Dependence of the minimum direct gap of Si2N2O (Cmc2_1) on the biaxial strain in the (100) plane

The aim is to find the biaxial strain in the (100) plane at which the minimum direct gap of Si2N2O (Cmc2_1) reaches 4.90 eV, within 0.02 eV. Calculations with PBE+D3 in GPAW are used to answer this. The crystal structures were relaxed beforehand with a different method, PBEsol. Calculations are available only at the settings 0, +1, +2 and +3 %.

A first calculation at 0 % gives a value of 5.06 eV.

First run: extreme setting, value too high. Only the settings on one side remain, so +1 % comes next. Result: 4.95 eV.

A further step in the same direction is needed, as the target was not yet reached. At +2 %, the result is 4.83 eV.

The search ends without a suitable setting. The target of 4.90 eV falls between the results for the neighbouring settings +1 % and +2 %, yet both lie outside the tolerance. The nearest result is that of +1 %, at 4.95 eV, and linear interpolation places the target at about +1.4 %.